Using r2SCAN in VASP, we search for the pressure at which Bi2Te2S (R3m) has a band gap of 0.81 eV, to within 0.01 eV. The crystal structures had been relaxed with PBE+D3(BJ) before these calculations. Calculations are available only at 0, 1.5, 3 and 4.5 GPa.

A first run at 1.5 GPa returns 0.74 eV.

Since the result falls short of the target and the direction of change is not yet known, a second run follows at 3 GPa, yielding 0.71 eV.

The last step moved in the wrong direction, so the next run is at 0 GPa, on the other side. It gives 0.81 eV.

This result lies within the tolerance, which ends the search after three runs.